Calculations with HSE06, run in the unnamed plane-wave code, are used to find the biaxial strain in the (010) plane at which Si (C2/m) has a density of 2.14 g/cm³ to within 0.01 g/cm³. The available settings are limited to 0, +1.2, +2.4 and +3.6 %.

A first run at +3.6 % yields 2.11 g/cm³. Current value: too low. As stretching a crystal usually lowers its density, the search turns to +1.2 %, which returns 2.19 g/cm³. Drawing a straight line through the last two results gives about +2.7 %, so the next run is at +2.4 %, the nearest setting. It gives 2.15 g/cm³. That meets the target of 2.14 g/cm³ within the tolerance, and the search stops after three runs.